### Adjusting the biaxial strain in the (0001) plane to set the strain normal to the plane of Mn2HgIr4Ge (R-3m)

This search aims to find the biaxial strain in the (0001) plane at which Mn2HgIr4Ge (R-3m) attains a strain normal to the plane of 3.3 %, to within 0.3 %, using PBE calculations in the unnamed plane-wave code. Runs were possible at -3, -1.5, +1.5 and +3 % and at no other settings, which limits the question to these points.

The first run, at +1.5 %, gives -1.2 %. The value so far was too low. Because a crystal that is stretched in a plane usually gets thinner across it, the next run used -1.5 %, which gave 1.5 %.

From the last two runs, a linear estimate puts the target at roughly -3.5 %. At -3 %, the closest setting available, the result is 3.5 %. This lies within the tolerance, so the search ends here.

All of these runs are collected in the following table in the order in which they were carried out.

\begin{tabular}{lr}
\hline
strain (\%) & normal strain (\%) \\
\hline
1.5 & -1.2 \\
-1.5 & 1.5 \\
-3 & 3.5 \\
\hline
\end{tabular}